**Which of the crystals of space group Pnma has the wanted band gap**

The task is to find, among 9 crystals of space group Pnma, a crystal whose band gap is 1.615 eV within 0.090 eV. Calculations with r2SCAN+D3(BJ) in the unnamed code treat one candidate after another. Known from earlier work, the mean nearest-neighbour distance of each candidate is shown below.

| candidate | mean nearest-neighbour distance (Å) |
|---|---|
| H4SeCN2 | 1.1612 |
| HgO | 2.0314 |
| LaScO3 | 2.1502 |
| TeH4CN2 | 1.1906 |
| MoSeS | 2.4400 |
| SeC2S2N2 | 1.4621 |
| TiSi | 2.4618 |
| Sb2S3 | 2.5029 |
| BiSeBr | 2.8385 |

The choice of candidate follows a pattern seen earlier for crystals of space group Pnma. Where the mean nearest-neighbour distance is larger, the band gap is mostly smaller.

1. First comes Sb2S3, whose band gap is 1.492 eV.
2. To raise the result, we choose MoSeS, whose mean nearest-neighbour distance of 2.4400 Å is smaller. The calculation gives 1.006 eV.
3. Contrary to the expectation from its mean nearest-neighbour distance, MoSeS is further from the target. We continue with this in mind. Since the value falls short of the target, HgO follows, with a smaller mean nearest-neighbour distance of 2.0314 Å. It yields 1.562 eV.

The search stops here, since this crystal meets the requirement. It took three runs.